Target: a Young's modulus of 39.5 GPa, within 0.7 GPa, among 10 crystals that contain cadmium. Each candidate is calculated in turn with PBEsol in VASP 6.6.1.

Below are the candidates with their mean nearest-neighbour distance, obtained in earlier calculations.

| candidate | structure | mean nearest-neighbour distance (Å) |
|---|---|---|
| AlCd2AgSe4 | I-42m | 2.490 |
| Zn2CdTe3 | P6_3mc | 2.660 |
| Cd2TeSe | I-42d | 2.687 |
| ZnBeCdTe3 | P3m1 | 2.562 |
| MgCdHgSe3 | P3m1 | 2.610 |
| MgZnCd2Se4 | R3m | 2.540 |
| RbKCd2F6 | Fm-3m | 2.387 |
| Cd4Se3S | P3m1 | 2.593 |
| Cd3HgS4 | Cm | 2.528 |
| InCd2CuS4 | I-42m | 2.374 |

Among crystals that contain cadmium, a larger mean nearest-neighbour distance has mostly gone with a lower Young's modulus in earlier results, and the search uses this as a guide.

Cd4Se3S was calculated first and gives 41.8 GPa. Next, MgCdHgSe3, picked for its larger mean nearest-neighbour distance of 2.610 Å because the last value was too high. It returns 40.3 GPa. The value is above target. A larger mean nearest-neighbour distance should help, so Zn2CdTe3 (mean nearest-neighbour distance 2.660 Å) was run next and gives 50.9 GPa. Contrary to the trend, Zn2CdTe3 moves the result away from the target. The search proceeds with mean nearest-neighbour distance as a rough guide only. With the result too high, the search moves to Cd2TeSe, whose mean nearest-neighbour distance is 2.687 Å, a larger value. It yields 39.8 GPa. That matches the target of 39.5 GPa, and the search ends after four runs.